Here I determine, with r2SCAN calculations in the unnamed plane-wave code, the share of Ga replaced by In at which AlGa2P3 (Imm2) has a volume per atom of 22.89 Å³ within 0.20 Å³. I can give results for 0, 25, 50, 75 and 100 % only, since these are the settings at which runs are possible.

My first run is at 50 % and yields 22.03 Å³.

That is too low, and from one run I cannot tell which way to go, so I make a second run at 75 %. It gives 22.92 Å³.

This falls within the tolerance, so I ended the search.